We wanted to find the pressure at which RhO2 (rutile) had a volume per atom of 10.057 Å³, give or take 0.010 Å³. For that we ran PBEsol in SIESTA 5.4.2. Only the settings 0, 1.5, 3 and 6 GPa are admissible for the calculations.

The first run, at 1.5 GPa, gave 10.222 Å³. At this point the value was too high. We knew that pressure lowers the volume per atom, so we moved to 3 GPa, which gave 10.168 Å³. Going by a straight line through the two latest results, the target sat at roughly 6.1 GPa. The closest setting on offer was 6 GPa, which came out at 10.062 Å³. That fell inside the tolerance, and we were done after three runs.